Goal for Ca2GeO4 (I4/mmm): find the biaxial strain in the (001) plane that gives a density of 4.51 g/cm³, to within 0.01 g/cm³. Runs are done in Quantum ESPRESSO at the PBEsol level. The available settings are -1.5, -0.75, 0, +0.75 and +1.5 %, and no others can be run.

At -0.75 % the result is 4.47 g/cm³.

Stretching a crystal usually lowers its density. With the value too low, that points to -1.5 % as the next setting. Result: 4.51 g/cm³.

That is within the tolerance of the target, so the search stops here.